**The band gap across crystals that contain chlorine: a search for a set value**

Which of 9 crystals that contain chlorine has a band gap of 5.6 eV, within 0.2 eV, is determined by calculating the band gap of one candidate at a time with LDA in Quantum ESPRESSO 7.5. Structural relaxation preceded the calculations and was carried out with r2SCAN.

For each candidate, the mean atomic mass is known in advance. The values are as follows.

```
candidate   structure  mean atomic mass (u)
Co4AsC2Cl       P-6m2                    46
Rb2WCl6         Fm-3m                    63
LiCl        rock salt                    21
NaCl        rock salt                    29
Rb2ScTlCl6     P4/mmm                    63
Ca4ClF7            Pm                    27
Ba4ClF7            Pm                    60
YCl3           P6_3/m                    49
K2PbClF6        Fm-3m                    43
```

Earlier results for crystals that contain chlorine show that those with a higher mean atomic mass mostly have a smaller band gap. This guides the choice of candidates. The first candidate is Rb2WCl6, with a calculated band gap of 0.0 eV. The result is too low. The next candidate therefore has a lower mean atomic mass: NaCl, at 29 u, which gives 4.8 eV. A straight line through the last two results places the target at a mean atomic mass of about 23 u. Of the remaining candidates, LiCl comes closest, at 21 u, and gives 6.1 eV. Joining the two latest results by a straight line gives a mean atomic mass of roughly 24 u for the target. Among those left, Ca4ClF7, with 27 u, lies nearest. Its result is 5.5 eV. The value is within the tolerance of the target, so this is the crystal that was looked for, and four runs were needed.